For 15 crystals that contain aluminium, the question is which one has a band gap of 2.3 eV, give or take 0.2 eV. The band gap of each candidate is calculated in turn with HSE06@PBE in GPAW. The geometries come from an earlier relaxation with PBE. Known values of mean atomic mass for all candidates are listed here.

| candidate | structure | mean atomic mass (u) |
|---|---|---|
| Al4B3P7 | Cm | 25.51 |
| HgAl2Se4 | spinel | 81.49 |
| YAlGaN3 | Cm | 37.94 |
| RbAlSiO4 | P6_3 | 29.22 |
| AlH3 | Fd-3m | 7.50 |
| Al2Ga4SbAs2P3 | Cm | 58.12 |
| Al7SbAs3P3 | P1 | 44.88 |
| GaAlSb2 | P3m1 | 85.06 |
| Al2Ga2SbAs3 | Fmm2 | 67.49 |
| CsAlTeSe | Fmmm | 91.62 |
| AlN | wurtzite | 20.49 |
| Al2S3 | R-3c | 30.03 |
| AlIn2AsN4 | Pm | 48.45 |
| Al4SbAs2P | P-42m | 51.31 |
| Al5GaAsP5 | Cm | 36.20 |

Guided by earlier results for crystals that contain aluminium, the search assumes that a higher mean atomic mass mostly means a smaller band gap. For Al4SbAs2P, the first candidate, the result is 1.3 eV. With the result too low, Al5GaAsP5 follows, having a lower mean atomic mass of 36.20 u. It gives 2.2 eV. Here the search is complete. This is the crystal that matches 2.3 eV.